Maximum zone-centre phonon frequency without LO shift across crystals of space group P3m1: locating a wanted value

This search goes through 14 crystals of space group P3m1 to find one whose maximum zone-centre phonon frequency without LO shift is 720.32 cm⁻¹, within 20.00 cm⁻¹. Candidates are run one at a time with PBE+D3(BJ) in CP2K 2026.2. Earlier calculations give the mean nearest-neighbour distance of each candidate, listed in the table below.

\begin{tabular}{lr}
\hline
candidate & mean nearest-neighbour distance (Å) \\
\hline
In2TlP3 & 2.5693 \\
Hg2TeS & 2.6369 \\
Hg2SeS & 2.6082 \\
Ge3C & 2.1561 \\
Al2InAs3 & 2.4847 \\
InAlN2 & 1.9562 \\
AlInSbP & 2.4932 \\
ZnHgSe2 & 2.5206 \\
Al2SbAs & 2.5192 \\
Sn2SeS3 & 2.6291 \\
Al3As2P & 2.4069 \\
GaInN2 & 2.0110 \\
AlIn2Sb3 & 2.7501 \\
Al4Se3S & 2.4207 \\
\hline
\end{tabular}

In earlier results for crystals of space group P3m1, the maximum zone-centre phonon frequency without LO shift has mostly been lower where the mean nearest-neighbour distance is larger, so the mean nearest-neighbour distance serves as a guide for picking candidates. First up is Ge3C, with a result of 637.16 cm⁻¹. Too low, so we choose a smaller mean nearest-neighbour distance. The next candidate is GaInN2 (2.0110 Å), which gives 643.03 cm⁻¹. Since the value is too low, we pick InAlN2, whose mean nearest-neighbour distance is smaller at 1.9562 Å. The calculation gives 712.19 cm⁻¹. Its result is within the tolerance, so the search stops here with this crystal as the answer.